Searching among crystals of space group Cmmm for a given volume per atom

Task: among 9 crystals of space group Cmmm, find one with a volume per atom of 12.03 Å³ ± 0.10 Å³. Each candidate is calculated separately with MACE-MPA-0+D3(BJ) in MACE 0.3.16.

For all candidates, the mean atomic mass is known in advance:

```
candidate   mean atomic mass (u)
HfSn3O8                       55
TaPO4                         46
ZrGeO4                        38
SiTeO4                        37
TaAsO4                        53
Cs3I2Br                      122
TaBiO4                        76
Ba2CaTi3O9                    40
TaSbO4                        61
```

The mean atomic mass serves as a guide here, since earlier results for crystals of space group Cmmm show that a higher mean atomic mass mostly comes with a larger volume per atom.

First run: SiTeO4, giving 10.99 Å³. The result is below the target. We move to a higher mean atomic mass and take Ba2CaTi3O9 (40 u), which gives 12.42 Å³. The result is above the target. We move to a lower mean atomic mass and take ZrGeO4 (38 u), which gives 11.35 Å³. No crystal was found. Judging by the results and the search rule, the mean atomic mass should lie between 38 u and 40 u, yet every remaining candidate falls outside this interval. Closest was Ba2CaTi3O9, with 12.42 Å³.